At which pressure does RbPbI2Br (P4/mmm) have a density of 4.763 g/cm³, to within 0.030 g/cm³? Calculations with PBE+D3 in CP2K are used to answer this. Runs are possible only at the following settings: 0, 1, 2 and 3 GPa.

The first run, at 0 GPa, gives 4.387 g/cm³.

The value so far is too low. Because pressure raises the density, the next run uses 1 GPa, which gives 4.590 g/cm³.

A straight line through the last two runs reaches the target at about 1.9 GPa. The nearest available setting is 2 GPa, which gives 4.766 g/cm³.

The search is complete after three runs, since the value meets the tolerance.

In the table that follows, each run described so far is listed in the order in which it was made.

```
pressure (GPa)	density (g/cm³)
0	4.387
1	4.590
2	4.766
```